SiGeN2O (Cc): reaching a target minimum direct gap by varying the biaxial strain in the (001) plane

For SiGeN2O (Cc), we look for the biaxial strain in the (001) plane that brings the minimum direct gap to 5.18 eV, allowing a tolerance of 0.01 eV. Each run is an HSE06@PBE calculation in GPAW. All structures had first been relaxed with PBEsol, and the calculations were then done on those structures. Calculations can be run only at the settings 0, +0.5, +1 and +1.5 %.

We start with 0 % and obtain 5.42 eV. Too high at the first, end-of-range setting. That leaves settings on one side only. The next, +1 %, gives 5.26 eV. A linear estimate from the last two runs points to about +1.50 %. The nearest setting we can use is +1.5 %, and it gives 5.17 eV. This value is close enough to the target, so the search is finished.